The search concerns 13 films that contain mercury. The aim is to find one with a band gap of 1.82 eV ± 0.07 eV, calculating the candidates one at a time with PBE in VASP 6.6.1.

The table lists the mean nearest-neighbour distance of each candidate, taken from earlier calculations.

```
candidate        crystal structure                    film  mean nearest-neighbour distance (Å)
CdHg4S5(100)                 I-4m2                   6.4 Å                               2.5273
MgHg2(110)                  I4/mmm                  11.1 Å                               2.9765
CdHgTeSe(11-20)                  –  9 Å, Te at the surface                               2.7033
HgZnTe2(11-20)                P3m1                   9.0 Å                               2.6838
MgHg4S5(11-20)                 R3m                   4.2 Å                               2.4643
GaHg(001)                    P2_13                  11.4 Å                               2.7749
ZnCdHgS3(11-20)               P3m1                   6.1 Å                               2.4073
ZnHg2Te3(010)                 Imm2                  13.7 Å                               2.7336
ZnHgTeSe(11-20)                R3m                   4.4 Å                               2.5366
HgWTeO6(100)               P-42_1m                   5.3 Å                               1.8525
ZnCdHg2S4(010)                  Cm                  10.3 Å                               2.4344
InCuHg2P2(001)                   –  7 Å, Hg at the surface                               2.8271
Hg5Te3Se2(100)                Imm2                   6.9 Å                               2.7253
```

Previous results for films that contain mercury relate the two properties. Those with a larger mean nearest-neighbour distance mostly have a smaller band gap, and this directs the choice.

Starting with ZnCdHg2S4(010), the result is 1.09 eV.

To raise the value, a candidate with a smaller mean nearest-neighbour distance is taken: ZnCdHgS3(11-20), at 2.4073 Å. The result is 1.56 eV.

Since the value is too low, the search moves to a smaller mean nearest-neighbour distance. HgWTeO6(100), with 1.8525 Å, gives 2.99 eV.

The search ends without a match. From the results so far and the rule guiding the search, the wanted crystal should have a mean nearest-neighbour distance between 1.8525 Å and 2.4073 Å. None of the untried candidates falls in that interval. The closest result was that of ZnCdHgS3(11-20), at 1.56 eV.